A search among sheets that contain selenium for a target minimum direct gap

The aim is to identify which of 15 sheets that contain selenium has a minimum direct gap of 0.925 eV, to within 0.040 eV. The minimum direct gap is calculated with PBE+D3(BJ) in the unnamed code, one candidate at a time. Previous calculations have established the mean nearest-neighbour distance of each candidate. The table below presents these values.

| candidate | form | mean nearest-neighbour distance (Å) |
|---|---|---|
| In4TeSe2S | 2 layers | 2.644 |
| Sn3Se5S | 4 layers | 2.681 |
| WSe2 | 4 layers | 2.535 |
| ZnCd3Se4 | 5 layers | 2.621 |
| Ga2SeS | single layer | 2.379 |
| Bi3Sb3Te5Se4 | 2 layers | 2.958 |
| Hg3AsSe3SI | 2 layers | 2.525 |
| W2MoSeS5 | 2 layers | 2.417 |
| PtSnSe4 | single layer | 2.559 |
| HfPt2Se6 | single layer | 2.543 |
| In2Se3 | 2 layers | 2.639 |
| MoSe2 | 2 layers | 2.528 |
| Mo3TeSeS4 | 3 layers | 2.445 |
| GaIn3Se3S | 2 layers | 2.542 |
| Ga3InSe4 | 3 layers | 2.490 |

In selecting candidates, use is made of the observation, based on earlier results for sheets that contain selenium, that a larger mean nearest-neighbour distance is mostly associated with a smaller minimum direct gap. The calculation for HfPt2Se6, taken first, gives 0.972 eV. The result is above the target, which points to a crystal with a larger mean nearest-neighbour distance. For ZnCd3Se4, with a mean nearest-neighbour distance of 2.621 Å, the value obtained is 0.935 eV. The deviation from the target lies within the tolerance. This crystal is accordingly the one sought, found after two runs.